## Locating the pressure at which SiC (wurtzite) attains a prescribed lattice parameter a

This section follows a search for the pressure that gives SiC (wurtzite) a lattice parameter a of 2.99 Å, within 0.01 Å, the lattice parameter a being calculated with SCAN in VASP 6.6.1. The search is confined to the settings 0, 5, 10 and 20 GPa, since these are the only ones at which a run can be made.

Starting at 5 GPa, one obtains 3.05 Å. It is known that pressure usually shortens the lattice parameters. With the current value too high, this fixes the side on which the search must continue, and the run with 20 GPa returned 3.00 Å. This lies within the tolerance, and the search ends here.